PBEsol calculations in Quantum ESPRESSO 7.5 are used to identify, among 11 films that contain indium, a crystal whose band gap equals 0.7 eV within 0.1 eV. One candidate is calculated at a time.

Earlier calculations provide the mean nearest-neighbour distance of every candidate, and these values are collected below.

| candidate | crystal structure | film | mean nearest-neighbour distance (Å) |
|---|---|---|---|
| AlInCu2O4(10-10) | P-3m1 | 13.3 Å | 1.883 |
| InTe(110) | rock salt | 4.4 Å | 2.932 |
| GaInSb2(11-20) | P3m1 | 6.7 Å | 2.684 |
| InCuSe2(11-20) | P3m1 | 8.1 Å | 2.436 |
| YSc2InN4(100) | I-4m2 | 4.6 Å | 2.166 |
| GaInBi2(11-20) | P3m1 | 6.9 Å | 2.779 |
| InMo3Se3(0001) | P6_3/m | 11.2 Å | 2.644 |
| Sc3In2N5(100) | C2/m | 9.3 Å | 2.088 |
| LiInO2(110) | I4_1/amd | 7.7 Å | 2.031 |
| Al3In2B5N10(11-20) | – | 7 Å, In at the surface | 1.615 |
| Li5In4(11-20) | P-3m1 | 9.4 Å | 2.851 |

For films that contain indium, it is known from earlier results that the band gap is mostly smaller where the mean nearest-neighbour distance is larger. This relation is applied when candidates are chosen.

1. The search begins with YSc2InN4(100), for which a band gap of 1.0 eV is calculated.
2. As the result is too high, InMo3Se3(0001) is calculated next, its mean nearest-neighbour distance of 2.644 Å being larger. It yields 0.0 eV.
3. Linear estimation based on the last two results indicates a mean nearest-neighbour distance of roughly 2.309 Å. The candidate nearest to this, InCuSe2(11-20) at 2.436 Å, results in 0.7 eV.

With this value, the target of 0.7 eV is reached, and this crystal was taken as the answer after three runs.